A crystal with a set density, chosen from crystals that contain antimony

The density of 9 crystals that contain antimony is calculated one by one with PBEsol in VASP until one comes within 0.2 g/cm³ of 10.7 g/cm³. For every candidate, the mean atomic mass is known in advance. The values are as follows.

| candidate | structure | mean atomic mass (u) |
|---|---|---|
| Ga8Sb3P5 | R3m | 67.4 |
| PtSb | R-3m | 158.4 |
| GaSb2 | I4/mcm | 104.4 |
| TaSb2 | C2/m | 141.5 |
| GeSb2Te4 | I422 | 118.1 |
| MnSb | rock salt | 88.3 |
| InSb | I4/mmm | 118.3 |
| InSbSe4 | C2 | 92.1 |
| Ga2SbP3 | P-6m2 | 59.0 |

In earlier results for crystals that contain antimony, a higher density is mostly found together with a higher mean atomic mass. This helps in picking the next candidate.

1. For the first candidate, Ga8Sb3P5, the calculated density is 4.8 g/cm³.
2. The result lies below the target. The next candidate therefore has a higher mean atomic mass: TaSb2, at 141.5 u, which gives 10.6 g/cm³.

The search ends here, as this crystal is the one that was looked for.